The task is to find, among 14 crystals of three elements, one with a band gap of 2.18 eV ± 0.20 eV. The candidates are calculated one after another with B1WC in VASP. The structures were not relaxed with the method used here but were obtained earlier with r2SCAN.

Known mean atomic masses of the candidates:

```
candidate  structure  mean atomic mass (u)
ZnSiAs2        I-42d                    61
InCuSe2        P-4m2                    84
CuInS2         P-4m2                    61
LaTaO4          C2/c                    64
Bi2SO2          Pnnm                    96
TiSnS4           I-4                    49
TlAgTe          Pnma                   147
Al5GaSb6       P-4m2                    78
Al5GaP6        P-4m2                    33
Ca5SeS4         C2/m                    41
NbGaO4          C2/m                    38
Mg6Te5Se        C2/m                    72
Be2TeSe        P-4m2                    56
In2BiSb        P-4m2                   140
```

For crystals of three elements, earlier results suggest that a higher mean atomic mass usually comes with a smaller band gap, so the choice follows that trend. The search begins with CuInS2, and the result is 1.02 eV. A candidate with a lower mean atomic mass should bring the value up. The next one is Al5GaP6, whose mean atomic mass is 33 u, and it gives 2.30 eV. This matches the target of 2.18 eV within the tolerance. The crystal sought has been found.